Which of the crystals that contain copper has the wanted mean nearest-neighbour distance?

This search looks among 11 crystals that contain copper for a mean nearest-neighbour distance of 2.684 Å within 0.030 Å. Candidates are taken one by one, and each is calculated with PBEsol in Quantum ESPRESSO 7.5. The table gives the known mean atomic mass of every candidate.

```json
[
  {"candidate": "CdCu", "structure": "CsCl type", "mean atomic mass (u)": 88.0},
  {"candidate": "SrCaCu4Si4", "structure": "Cmmm", "mean atomic mass (u)": 49.4},
  {"candidate": "CaCuO2", "structure": "P4/mmm", "mean atomic mass (u)": 33.9},
  {"candidate": "Cu2AgN", "structure": "P4/mmm", "mean atomic mass (u)": 62.2},
  {"candidate": "Zr2Cu3Ag", "structure": "P3m1", "mean atomic mass (u)": 80.2},
  {"candidate": "CrCuTeSe", "structure": "P3m1", "mean atomic mass (u)": 80.5},
  {"candidate": "TlCuO2", "structure": "P6_3/mmc", "mean atomic mass (u)": 75.0},
  {"candidate": "Al2Co2Cu", "structure": "I4/mmm", "mean atomic mass (u)": 47.1},
  {"candidate": "LiCu3O2", "structure": "R-3m", "mean atomic mass (u)": 38.3},
  {"candidate": "Ga2InCuO4", "structure": "P-6m2", "mean atomic mass (u)": 47.7},
  {"candidate": "Al4CuRu", "structure": "P2_1/m", "mean atomic mass (u)": 45.4}
]
```

We can use a trend from earlier results for crystals that contain copper: those with a higher mean atomic mass mostly show a larger mean nearest-neighbour distance. Cu2AgN is the first candidate. Its result is 1.938 Å. Because the last result is too low, the next choice is CdCu, a crystal with a higher mean atomic mass (88.0 u). It gives 2.707 Å. After two runs, CdCu gives 2.707 Å, which meets the target of 2.684 Å.